To find out which pressure brought the band gap of K2AgSbCl6 (Fm-3m) to 1.69 eV (within 0.01 eV), I did a series of calculations in VASP with HSE03. The geometries came from an earlier relaxation with PBEsol. Only the settings 0, 1, 2 and 4 GPa were available for runs, so I could not check anything in between.

At 0 GPa, the first result was 1.85 eV.

The result from the first run, made at an end setting, was too high. Because no setting existed past that end, the search could only continue in one direction, and 2 GPa gave 1.70 eV.

With that run inside the tolerance, the search was complete after two runs.